## Crystals that contain potassium: selection by volume per atom

Among 14 crystals that contain potassium, a crystal with a volume per atom of 26.312 Å³, to within 1.000 Å³, was sought. Candidates were calculated one after another with PET-OMat-S, using UPET.

The mean atomic mass of each candidate was already known and is listed in the following table.

| candidate | mean atomic mass (u) |
|---|---|
| KNaMnF4 (I4mm) | 27.57 |
| K2NbVO6 (P4/mmm) | 31.80 |
| K2SnI6 (P2_1/c) | 106.48 |
| RbKHo2S4 (C2/m) | 72.83 |
| CsKLiLaCl6 (F-43m) | 53.06 |
| K2Se (antifluorite) | 52.39 |
| CsK3Ag2Bi2 (Pm) | 110.49 |
| KCu4S3 (P4/mmm) | 48.68 |
| KHgAs (P6_3mc) | 104.87 |
| KCo2SbAs (I4mm) | 70.73 |
| KBS2 (R3m) | 28.51 |
| KCoS2 (C2/c) | 40.54 |
| K2CuF4 (I4/mmm) | 31.10 |
| K2NbSbO6 (P4/mmm) | 38.89 |

Earlier results for crystals that contain potassium showed that those with a higher mean atomic mass mostly had a larger volume per atom, and this guided the choice of candidates. The search began with KBS2, which gave a volume per atom of 20.428 Å³. As the value fell short of the target, the next candidate was KCoS2, whose mean atomic mass was higher at 40.54 u. The result was 23.865 Å³. By a linear estimate from the two latest results, the target corresponds to a mean atomic mass of about 49.10 u. The closest remaining candidate, KCu4S3 at 48.68 u, yielded 17.592 Å³. The outcome for KCu4S3 did not follow the rule of thumb, showing that the mean atomic mass was only a partial guide, and the search continued. To raise the result, a candidate with a higher mean atomic mass was selected, namely RbKHo2S4 (72.83 u). It gave 26.716 Å³. This crystal satisfied the requirement of 26.312 Å³, and the search closed after four runs.